Among 9 crystals with the rock-salt structure, I searched for one with a lattice parameter a of 6.3891 Å, within 0.0600 Å. The calculations used r2SCAN+SOC in VASP 6.6.1, one candidate per run.

The candidates and their known mean atomic mass:

| candidate | mean atomic mass (u) |
|---|---|
| GaN | 41.9 |
| AuBr | 138.4 |
| YSe | 83.9 |
| LiCl | 21.2 |
| TiN | 30.9 |
| LiF | 13.0 |
| GeSe | 75.8 |
| SnTe | 123.2 |
| ZrN | 52.6 |

For crystals with the rock-salt structure, earlier results link the two properties. Those with a higher mean atomic mass mostly have a larger lattice parameter a. I picked candidates on that basis.

1. The search began with LiCl. That gives 5.1074 Å.
2. That is too low. So the next candidate has a higher mean atomic mass: YSe, at 83.9 u. It gives 5.7591 Å.
3. Too low, so I picked SnTe, whose mean atomic mass is higher at 123.2 u. Its result is 6.3711 Å.

This is the one. The search among the crystals stops here.